## Finding the biaxial strain in the (001) plane that gives PbTiO3 (P4mm) a chosen minimum direct gap

At which biaxial strain in the (001) plane does the minimum direct gap of PbTiO3 (P4mm) come to 2.246 eV, within 0.040 eV? The following runs with SCAN in GPAW settle this. The crystal structures were relaxed beforehand with PBEsol, a different method from the one used for these values. Runs are limited to -1, 0, +1 and +2 %, and no other setting can be chosen.

Our first setting is 0 %. The result is 2.645 eV. The result lies above the target. A second run at +1 % is needed to find the direction, and it gives 2.407 eV.

Drawing a straight line through the last two results, we expect the target near +1.7 %. We run the closest available setting, +2 %, and get 2.248 eV. With that, the target is reached within the tolerance and the workflow stops.